The search concerns 11 crystals of two elements, of which one with an electronic permittivity of 4.484 (within 0.200) is wanted. Each electronic permittivity is calculated separately with PBE+D3(BJ) in VASP 6.6.1. Earlier calculations give the following values of the minimum direct gap for the candidates.

| candidate | structure | minimum direct gap (eV) |
|---|---|---|
| SbBr3 | R-3 | 2.29 |
| BiCl3 | C2/m | 3.19 |
| CsBr | CsCl type | 4.46 |
| BeCl2 | Ibam | 6.81 |
| BeCl2 | fluorite | 2.02 |
| PtO2 | CdI2 type | 1.90 |
| BaCl2 | fluorite | 5.58 |
| PI3 | R-3 | 2.03 |
| CdCl2 | fluorite | 2.44 |
| AsI3 | R-3 | 2.00 |
| CrO3 | Ama2 | 2.00 |

For crystals of two elements, a larger minimum direct gap has mostly been found together with a lower electronic permittivity. The next candidate is chosen on this basis. The first candidate is SbBr3, for which an electronic permittivity of 5.332 is obtained. The result exceeds the target, and a candidate with a larger minimum direct gap is therefore chosen, namely BiCl3 (3.19 eV). It yields 3.915. The last two results, joined by a straight line, suggest a minimum direct gap of about 2.83 eV. Among those left, CdCl2 (2.44 eV) is closest, and it gives 4.337. With this result, the search is concluded. This crystal meets the target.